We want to find the strain along [11-20] under uniaxial stress at which GaInN2 (P3m1) has a volume per atom of 13.27 Å³, give or take 0.01 Å³. To do so, we run calculations with PBEsol in VASP. Only the following settings can be computed: -3, -2, -1 and 0 %.

The first run, at 0 %, gives 13.40 Å³.

The value so far is too high. Since stretching a crystal usually gives it more volume, the next setting to try is -2 %, on the side this points to. It gives 13.27 Å³.

This result is within the tolerance, which brings the search to an end.